# Searching crystals of space group I4/mmm for a target density

Using PBE in Quantum ESPRESSO, candidates from 15 crystals of space group I4/mmm are calculated one after the other until one has a density within 0.500 g/cm³ of 10.876 g/cm³.

Known mean atomic mass for all candidates:

| candidate | mean atomic mass (u) |
|---|---|
| Ti3Nb | 59 |
| Ca3Zr2O7 | 35 |
| Ca3Br4F2 | 53 |
| Li5Br4Cl | 39 |
| NaLiO | 15 |
| FeCo2Pt2 | 113 |
| Sn4As | 110 |
| Pt3W | 192 |
| Al3Cu | 36 |
| Ti3NbN4 | 37 |
| Ga2FeNi5N2 | 52 |
| ZrHf2CN2 | 81 |
| CsMn2Bi2 | 132 |
| Bi2SeO2 | 106 |
| Sr3Zr2O7 | 46 |

Among crystals of space group I4/mmm, a higher mean atomic mass has mostly gone with a higher density in earlier results, so the choice is made with that in mind. A first calculation on Ti3NbN4 returns 6.124 g/cm³. Below target, so the next pick is ZrHf2CN2, whose mean atomic mass, 81 u, is higher. Result: 11.111 g/cm³. After two runs, ZrHf2CN2 hits the target of 10.876 g/cm³ with 11.111 g/cm³.